Which of 9 crystals that contain oxygen has a density of 6.0 g/cm³, within 0.2 g/cm³? We calculate the density one candidate at a time with PBE in VASP 6.6.1.

The table below gives the known mean atomic mass of every candidate.

<table>
<tr><th>candidate</th><th>structure</th><th>mean atomic mass (u)</th></tr>
<tr><td>Hf3O8</td><td>Cmmm</td><td>60</td></tr>
<tr><td>ZnSiO3</td><td>Imm2</td><td>28</td></tr>
<tr><td>CuScO2</td><td>P-6m2</td><td>35</td></tr>
<tr><td>ZrHf2Pb3O9</td><td>P4/mmm</td><td>81</td></tr>
<tr><td>Zn6AlGa3O12</td><td>Pm</td><td>37</td></tr>
<tr><td>MgFeO3</td><td>R-3</td><td>26</td></tr>
<tr><td>MgO</td><td>wurtzite</td><td>20</td></tr>
<tr><td>ZrSi2SnO8</td><td>P1</td><td>33</td></tr>
<tr><td>MgZn2Hg2O5</td><td>C2/m</td><td>64</td></tr>
</table>

For crystals that contain oxygen, earlier results show that the density is mostly higher where the mean atomic mass is higher. We let this guide the search. First up is MgZn2Hg2O5, which gives 8.7 g/cm³. That result is too high, so a crystal with a lower mean atomic mass comes next: Zn6AlGa3O12, whose mean atomic mass is 37 u. It gives 5.4 g/cm³. That's too low, so next is a crystal with a higher mean atomic mass: Hf3O8, at 60 u. It gives 7.2 g/cm³. The search comes up empty this time. Every result so far, together with the rule we followed, points to a mean atomic mass between 37 u and 60 u for the wanted crystal. Yet no untried candidate has a value in that window. Zn6AlGa3O12 came closest, with 5.4 g/cm³.